Goal: a lattice parameter b of 12.039 Å (within 0.010 Å) for NbMo3S8 (Pmm2), reached by changing the share of S replaced by P. Calculations were done with r2SCAN+D3(BJ) in the unnamed plane-wave code. The possible settings were 0, 3.12, 6.25 and 12.5 %, and runs were restricted to these.

The first run, at 0 %, gave 12.181 Å.

After the first run at the end of the range gave too high a value, the only settings left were on one side of it. We ran 6.25 % next. The result was 12.034 Å.

This was within the tolerance, so the search ended after two runs.

Between the runs, interpolation placed exactly 12.039 Å at about 6.04 %.